Tuning the volume per atom of TiAlMoC (P-3m1) through the pressure

Which pressure brings the volume per atom of TiAlMoC (P-3m1) to 12.987 Å³, give or take 0.020 Å³? The answer comes from PBEsol calculations in VASP 6.6.1. At present, the runs are limited to 0, 2, 4 and 6 GPa.

The search opens with a run at 0 GPa, which gives 13.296 Å³. The value so far is too high. Since pressure lowers the volume per atom, the next run uses 2 GPa, which gives 13.141 Å³. The last two runs, joined by a straight line, point to about 4.0 GPa. The nearest setting available is 4 GPa, and it gives 12.996 Å³. This is within the tolerance, so the search ends here.

Below is a record of each run described so far, listed in the order in which it was carried out.

```
pressure (GPa),volume per atom (Å³)
0,13.296
2,13.141
4,12.996
```